Finding the share of As replaced by Si at which EuRh2As2 (I4/mmm) reaches a target maximum atomic spin moment

At what share of As replaced by Si is the maximum atomic spin moment of EuRh2As2 (I4/mmm) 6.566 μB, to within 0.004 μB? We find out with LDA calculations in FLEUR MaX-R8.1. Structure relaxation precedes these calculations and uses PBEsol. Runs are possible only at 0, 50, 75 and 100 %.

The first run, at 75 %, gives 6.590 μB.
This exceeds the target, but one result cannot say which way to move. A second run at 50 % gives 6.597 μB.
Moving this way takes us away from the target. At 100 %, on the opposite side, we get 6.564 μB.
The value falls within the tolerance. No further run is needed.